Can one of 11 crystals of space group Cm reach a volume per atom of 18.8 Å³? A match within 0.7 Å³ counts. We test candidates one after another with PBE, run in VASP 6.6.1. For each candidate, the table shows its known mean atomic mass.

\begin{tabular}{lr}
\hline
candidate & mean atomic mass (u) \\
\hline
Mg2Hg2TeSe3 & 101.79 \\
KScCd2F8 & 38.40 \\
Ba2SrTi3O9 & 43.32 \\
Zr3GeSn2 & 97.29 \\
Mg5CdTe3Se2S & 67.23 \\
Mg17Zn11Ni & 41.07 \\
AlGa5Sb5As & 88.28 \\
Zn5Cd3Se3S5 & 66.33 \\
Sb4As2PNF2 & 71.99 \\
V5Ga18Ni3 & 64.84 \\
CoCu4Ag & 70.16 \\
\hline
\end{tabular}

The choice follows a trend seen in earlier results for crystals of space group Cm. In these crystals, the volume per atom mostly rises with the mean atomic mass. A higher mean atomic mass usually means a larger volume per atom. The search begins with Zn5Cd3Se3S5. The calculation gives 23.5 Å³. That is too high. So the next crystal should have a lower mean atomic mass. We pick Mg17Zn11Ni, with 41.07 u. It gives 18.4 Å³. That is close enough to 18.8 Å³. The search among the crystals ends here.